## Screening of crystals of space group P3m1 for bulk modulus

Calculations with SevenNet-l3i5 in SevenNet 0.13.0 are used to search 12 crystals of space group P3m1 for a bulk modulus of 52 GPa, within 3 GPa. One candidate is calculated at a time.

The following table summarises the mean nearest-neighbour distance of the candidates, taken from earlier calculations.

```
candidate	mean nearest-neighbour distance (Å)
GaInP2	2.441
FeW3B8	1.908
CdGeN2	1.947
CdSnN2	2.120
CdSiN2	1.843
Zn4SeS3	2.375
In2TlP3	2.581
TiNbC	2.149
Zn2Hg2SeS3	2.458
La2HSeSF	2.624
Mg4TiSiO8	1.835
Zr2HfPb3O9	2.131
```

Previous results for crystals of space group P3m1 suggest that a larger mean nearest-neighbour distance is mostly accompanied by a lower bulk modulus. The next candidate is chosen on this basis. The first candidate is TiNbC, whose bulk modulus comes out as 131 GPa. The result lies above the target, so GaInP2 is taken next because of its larger mean nearest-neighbour distance of 2.441 Å. It gives 60 GPa. Drawing a straight line through the two most recent results gives a mean nearest-neighbour distance of roughly 2.474 Å. Among those left, Zn2Hg2SeS3 (2.458 Å) is nearest and yields 52 GPa. This crystal meets the target of 52 GPa within the tolerance and is the one sought.